The question here is which number of layers brings the band gap of GaInSeS (P3m1) to 0.855 eV, within 0.030 eV. We answer it with optB88-vdW calculations in SIESTA. The atomic positions and cell shapes come from an earlier relaxation with PBE+D3(BJ). Results can be obtained for 1, 2, 3 and 4 layers and nothing in between.

To begin with, a run at 3 layers gives 0.957 eV.

That lies above the target. To see which way to go, a second run is made at 1 layer, and it gives 1.415 eV.

That was the wrong direction, so the next run goes the other way, to 4 layers, and gives 0.839 eV.

This is close enough to the target of 0.855 eV, and the search stops.